# Search for a target minimum direct gap among crystals that contain cadmium

Calculations with PBEsol in SIESTA 5.4.2 are used to identify, among 12 crystals that contain cadmium, a crystal with a minimum direct gap of 1.09 eV, within 0.05 eV. Candidates are taken one at a time.

Values of mean nearest-neighbour distance from earlier calculations are available for all candidates and are given below.

| candidate | structure | mean nearest-neighbour distance (Å) |
|---|---|---|
| Cd4TeSe3 | P-43m | 2.673 |
| Cd6SeS5 | P3m1 | 2.537 |
| Al2CdS4 | I-4 | 2.314 |
| Zn3CdTe4 | P-43m | 2.688 |
| CdAg2SiS4 | I-42m | 2.296 |
| Ga2CdO4 | spinel | 2.042 |
| Cd4SeS3 | P-43m | 2.547 |
| Zn3CdSe2S2 | R3m | 2.398 |
| Mg3Cd3P4 | P-42m | 2.624 |
| CsCdBr3 | cubic perovskite | 2.948 |
| ZnCd3SeS3 | R3m | 2.411 |
| Zn4CdSeS4 | R3m | 2.364 |

Among crystals that contain cadmium, earlier calculations indicate that those with a larger mean nearest-neighbour distance generally have a smaller minimum direct gap, and the selection was made on this basis. CdAg2SiS4 is calculated first and gives 1.20 eV. Since the result is too high, Al2CdS4 is chosen next for its larger mean nearest-neighbour distance of 2.314 Å. Its calculated value is 2.93 eV. For Al2CdS4, the value departs from the target against the expected trend. This shows that other factors besides the mean nearest-neighbour distance play a part. The search continues. To lower the result, a candidate with a larger mean nearest-neighbour distance is selected: CsCdBr3 (2.948 Å), giving 1.11 eV. This crystal is therefore the one sought.